Here is the search for an electron affinity of 3.23 eV, within 0.10 eV, among 10 films with (11-20) faces. Each candidate was calculated in turn with AM05 in SIESTA 5.4.2.

The table below collects the band gap of the candidates from earlier calculations.

<table>
<tr><th>candidate</th><th>crystal structure</th><th>film</th><th>band gap (eV)</th></tr>
<tr><td>MgZnSe2(11-20)</td><td>P3m1</td><td>6.1 Å</td><td>2.693</td></tr>
<tr><td>CsClO3(11-20)</td><td>R3m</td><td>12.7 Å</td><td>4.910</td></tr>
<tr><td>Cd2SeS(11-20)</td><td>R3m</td><td>6.3 Å</td><td>1.814</td></tr>
<tr><td>LiTaO3(11-20)</td><td>R-3</td><td>7.9 Å</td><td>4.113</td></tr>
<tr><td>Cd3Hg3Te2Se4(11-20)</td><td>–</td><td>7 Å, Se at the surface</td><td>0.975</td></tr>
<tr><td>GaIn2Sb3(11-20)</td><td>P3m1</td><td>4.5 Å</td><td>1.150</td></tr>
<tr><td>KYS2(11-20)</td><td>R-3m</td><td>4.0 Å</td><td>3.184</td></tr>
<tr><td>Cd2Si2AsP3(11-20)</td><td>–</td><td>8 Å, As at the surface</td><td>0.479</td></tr>
<tr><td>CdSiP2(11-20)</td><td>–</td><td>8 Å, P at the surface</td><td>0.494</td></tr>
<tr><td>AlP(11-20)</td><td>wurtzite</td><td>7.7 Å</td><td>1.802</td></tr>
</table>

To choose, I relied on what earlier results show for films with (11-20) faces: where the band gap is larger, the electron affinity is mostly smaller.

LiTaO3(11-20) came first and gave 2.76 eV. To bring the value up, I chose MgZnSe2(11-20), with a smaller band gap of 2.693 eV, and it gave 3.29 eV. This one fits, and the search ended after two runs.